For SiO2 (Pna2_1), the biaxial strain in the (001) plane is varied until the density reaches 2.208 g/cm³ within 0.010 g/cm³, with each run calculated by PET-MAD-S 1.6 in UPET 0.3.1. The choice is limited to -3, -1.5, 0, +1.5 and +3 %, because runs were possible only at these settings.

The search begins at 0 %, and the result there is 2.271 g/cm³. Up to this point the value was too high. It is known that stretching a crystal usually lowers its density, so the search moved to +3 % and obtained 2.146 g/cm³. From a straight line through the last two runs, the target should be reached near +1.5 %. The run at +1.5 %, the nearest available setting, gives 2.206 g/cm³. This is within the tolerance, so the search ended after three runs.